The question addressed here is which pressure gives ZnS (zinc blende) a mean nearest-neighbour distance of 2.3425 Å, with a tolerance of 0.0030 Å. The answer is obtained from PBE calculations in SIESTA 5.4.2. Runs can be carried out at 0, 1.5, 3 and 6 GPa only.

The search begins at 0 GPa, where the result is 2.3718 Å. With the value too high, the relation that pressure usually brings the atoms closer together determines the side on which to continue. The run at 1.5 GPa returns 2.3548 Å. A linear estimate based on the last two results places the target near 2.6 GPa. The run is made at the closest available setting, 3 GPa, and yields 2.3413 Å. The deviation from 2.3425 Å is within the tolerance. The search is therefore complete after three runs.

All runs discussed in this section are collected in the following table, ordered as they were made.

| pressure (GPa) | mean nearest-neighbour distance (Å) |
|---|---|
| 0 | 2.3718 |
| 1.5 | 2.3548 |
| 3 | 2.3413 |